This study searches among 9 crystals of space group P-42m for one with a maximum zone-centre phonon frequency without LO shift of 432.35 cm⁻¹, to within 20.00 cm⁻¹, calculating candidates one by one with PBEsol in VASP.

Earlier calculations provide the bulk modulus for every candidate. These values are collected in the following table.

```
candidate	bulk modulus (GPa)
AlGa2InP4	79.7
YAl2GaN4	165.3
Cd4Te2SeS	48.2
Al4SbAsN2	100.9
AlGaB2P4	116.0
In4SbAs2P	53.8
ScAlB2N4	236.2
Al2GaInP4	80.7
Al2GaInN4	179.3
```

Previous work on crystals of space group P-42m indicates that a higher bulk modulus usually accompanies a higher maximum zone-centre phonon frequency without LO shift. This relation helps decide which candidate to try next. Starting with AlGaB2P4, we obtain 671.24 cm⁻¹. The result lies above the target, so the next choice is In4SbAs2P, with a lower bulk modulus of 53.8 GPa. This gives 284.30 cm⁻¹. A straight line through the last two results puts the target at a bulk modulus of about 77.6 GPa. Of the crystals left, AlGa2InP4 comes nearest (79.7 GPa), and it gives 420.09 cm⁻¹. This crystal is therefore the one that was looked for, and the search ends here.